We want to find which of 13 crystals of three elements has a longitudinal speed of sound of 9.509 km/s, within 0.200 km/s. We calculate the longitudinal speed of sound for one candidate at a time with SevenNet-0 in SevenNet. From earlier calculations, I already know the volume per atom of every candidate:

```
candidate         volume per atom (Å³)
ZrHf3N4 (Cmmm)                   11.85
Ni3IrSi8 (Cmmm)                  13.91
Co4Se3S5 (R3)                    14.84
Ga2Se2S (Cm)                     24.89
LiAgO (P4/mmm)                   12.31
WSiC2 (P-4m2)                    11.52
TiMoN (R3m)                      11.72
Al4SiO8 (C2/m)                    9.80
Hf2SeN2 (P-3m1)                  15.09
TaVN2 (Imm2)                     10.16
Eu3GaO (Pm-3m)                   24.47
GePb3S4 (P4/mmm)                 25.65
Ba2IN (R-3m)                     32.40
```

The choice follows a trend from earlier results. In crystals of three elements, the longitudinal speed of sound is mostly lower when the volume per atom is larger.

The first candidate is Co4Se3S5, and its longitudinal speed of sound is 5.437 km/s.

Since the last value is too low, the next candidate is Al4SiO8, with a smaller volume per atom of 9.80 Å³. We obtain 9.454 km/s.

That is close enough to 9.509 km/s, and the search ends with this crystal.